# Crystals that contain cobalt with a specified density

This section searches 11 crystals that contain cobalt for a density of 12.61 g/cm³ within 0.30 g/cm³, calculating one candidate after another with revPBE in VASP 6.6.1.

For every candidate the mean atomic mass is available in advance:

| candidate | structure | mean atomic mass (u) |
|---|---|---|
| CoSi2 | fluorite | 38.4 |
| CoAg | WC type | 83.4 |
| Al2CoIr | I4/mmm | 76.3 |
| TiCo2Mo | Heusler | 65.4 |
| TaCo2Rh | P4/mmm | 100.4 |
| CoBiO3 | P4mm | 63.2 |
| Co2Ge | P6_3/mmc | 63.5 |
| Al2CoCu | I4/mmm | 44.1 |
| Al2CoRu | I4/mmm | 53.5 |
| TaCo2Ir | P4/mmm | 122.8 |
| CoMoSi | half-Heusler | 61.0 |

Among crystals that contain cobalt, a higher mean atomic mass has in earlier results mostly gone with a higher density. The choice of candidates follows this rule.

1. Run 1: CoSi2, 4.92 g/cm³.
2. Too low. Next: TaCo2Rh, with a higher mean atomic mass (100.4 u). Result: 12.68 g/cm³.

The tolerance is met, and this crystal is the one looked for. The search took two runs.